This search aimed to find the biaxial strain in the (0001) plane that brings the mean nearest-neighbour distance of HfCrSb2 (P-3m1) to 2.732 Å, within 0.001 Å. All runs used PBEsol in VASP. Only the settings -1, 0, +1 and +2 % were available for the runs.

At 0 %, the first calculation gave 2.739 Å.
Because stretching a crystal usually moves its atoms apart and the last result was too high, the next setting followed directly: −1 %. Its run gave 2.731 Å.
The run at −1 % gave 2.731 Å, which met the target of 2.732 Å. The search took two runs.